Calculations with r2SCAN in VASP serve to find the biaxial strain in the (001) plane that brings the volume per atom of Mg3BN3 (P4/mmm) to 10.455 Å³, to within 0.030 Å³. Calculations are available only at -2, -1, 0, +1 and +2 %, so the answer must be chosen from these settings.

A first calculation at +1 % yields 10.788 Å³. Because stretching a crystal usually gives it more volume, a value that is too high calls for a move to 0 %. That setting gives 10.614 Å³. A straight line through the two latest results gives about -0.9 % for the target. The nearest available setting, -1 %, yields 10.441 Å³. With this result inside the tolerance, the search stops.